Using VASP 6.6.1 with PBE, we search for the biaxial strain in the (001) plane at which AlGa4P5 (Cm) has a volume per atom of 21.4 Å³, to within 0.1 Å³. Runs can be done at -1, 0, +1 and +2 %, but not at any setting in between or beyond.

The first run, at -1 %, gives 20.6 Å³. The current result is too low. Given that stretching a crystal usually gives it more volume, the setting 0 % is the sensible next step, and it yields 20.9 Å³. Drawing a straight line through the last two points puts the target near +1.7 %, so we run at +2 %, the closest setting available, and get 21.4 Å³. That meets the target of 21.4 Å³. The search is complete after three runs.